For HfWO5 (Pm) I look for the biaxial strain in the (001) plane that brings the density to 7.460 g/cm³ within 0.030 g/cm³. The runs are PET-OMAD-S calculations done in UPET 0.3.1. The available settings are limited to -2, -1, 0, +1 and +2 %. No other settings can be run.

At 0 % the result is 7.704 g/cm³. The value so far is too high. Since stretching a crystal usually lowers its density, I move to +1 %, which gives 7.583 g/cm³.

From the last two runs, a straight line points to about +2.0 %. At +2 %, the nearest available setting, the result is 7.462 g/cm³. This result lies close enough to 7.460 g/cm³, and the search ends after three runs.